The minimum direct gap of SiGeO4 (C2) is to be brought to 6.10 eV, within 0.01 eV, by varying the biaxial strain in the (001) plane. Each run is an HSE06@PBE calculation in GPAW 26.7.0. Before these calculations, each structure was relaxed with PBE. Only the settings -3.6, -2.4, -1.2 and 0 % are available for runs.

Starting at -1.2 %, the result is 6.14 eV. The result exceeds the target. A second run, at 0 %, shows the direction and gives 6.10 eV. This matches the target of 6.10 eV within the tolerance, so the search ends after two runs.